**Finding the biaxial strain in the (0001) plane that gives GaN (wurtzite) a chosen density**

For GaN (wurtzite), we look for the biaxial strain in the (0001) plane that gives a density of 5.94 g/cm³ (within 0.01 g/cm³). Calculations with PBEsol in VASP 6.6.1 will tell us. Runs are possible at 0, +1, +2 and +3 %, and at no other setting.

Run one, at 0 %, gives 6.12 g/cm³. We are too high at the moment. Recall that stretching a crystal usually lowers its density. This points us to +2 %, which gives 5.94 g/cm³. The result lies within the tolerance. The search is over after two runs.